At which biaxial strain in the (001) plane does Zr2HfTiO8 (Cmm2) attain a volume per atom of 12.617 Å³, to within 0.020 Å³? This was determined from PBE calculations performed with Quantum ESPRESSO. Calculations are available only at the following settings: 0, +0.8, +1.6 and +2.4 %.

The first setting, 0 %, gives a value of 12.336 Å³.

Because stretching a crystal usually gives it more volume, a value that is too low indicates on which side the target lies. The next run was therefore made at +0.8 % and yielded 12.470 Å³.

A linear estimate from the last two results places the target near +1.68 %. At the closest available setting, +1.6 %, we obtain 12.611 Å³.

With the target of 12.617 Å³ reproduced within the tolerance, the search is complete.